The aim of this series is to determine at which biaxial strain in the (001) plane the volume per atom of AgO (P4_2/mmc) reaches 14.419 Å³, within 0.020 Å³. Calculations with PBEsol in ABINIT are used to answer this. Calculations can be carried out only at the following settings: -0.75, 0, +0.75 and +1.5 %.

The initial run was made at 0 % and produced 14.324 Å³.

Because stretching a crystal usually gives it more volume, a value that is too low indicates which side of the range to pursue. The run at +0.75 % was chosen on that basis and yields 14.428 Å³.

This value agrees with the target of 14.419 Å³ within the tolerance, and the search ends here.

Between the runs, an interpolation places the exact value of 14.419 Å³ at about +0.685 %.